The question here is which of 9 crystals of space group Cmmm has a degree of spin polarisation near the Fermi level of 58 %, within 1 %. I calculated the degree of spin polarisation near the Fermi level for one candidate at a time with r2SCAN in VASP. The crystal structures were relaxed beforehand with a different method, PBEsol. For all candidates the mean atomic mass is known beforehand, as shown here.

```
candidate    mean atomic mass (u)
CoAg3                        95.6
Fe3Co4Pt                     74.8
MnFe2Ni2Pt3                 108.7
MnCo2Pd5                     88.1
TaMn                        117.9
Fe2CoPt                      91.4
CoCu                         61.2
Fe2CoRh                      68.4
Fe7Pt                        73.2
```

For crystals of space group Cmmm, earlier results indicate that the degree of spin polarisation near the Fermi level is mostly lower where the mean atomic mass is higher. I chose the candidates accordingly.

A first calculation for MnFe2Ni2Pt3 gave 54 %. This is too low, so I turned to a crystal with a lower mean atomic mass: CoAg3, whose mean atomic mass is 95.6 u. It gave 46 %. Contrary to the rule, CoAg3 took the value further from the target, which shows that the mean atomic mass alone does not decide. With the result too low, a lower mean atomic mass was called for, and MnCo2Pd5 (88.1 u) came next, giving 59 %. Its value matches the target of 58 % within the tolerance, so this is the crystal I was looking for.